Goal: find the share of Li replaced by Na at which the volume per atom of Li2O (antifluorite) reaches 11.123 Å³, within 0.200 Å³. Calculations with PET-OMAD-S in UPET. Only 0, 37.5, 50, 75 and 100 % are open for calculation.

Starting at 0 %: 8.002 Å³.

Too low on the first run, which already used an extreme setting. The search can only continue on the opposite side. 50 % gives 11.463 Å³.

Next setting 37.5 %, between 0 % and 50 %. Result: 10.546 Å³.

No setting meets the target. 37.5 % and 50 % are neighbours, and 11.123 Å³ lies between their results, but neither result is within tolerance. The closest is 50 % at 11.463 Å³. A straight line between the two results reaches 11.123 Å³ at about 45 %.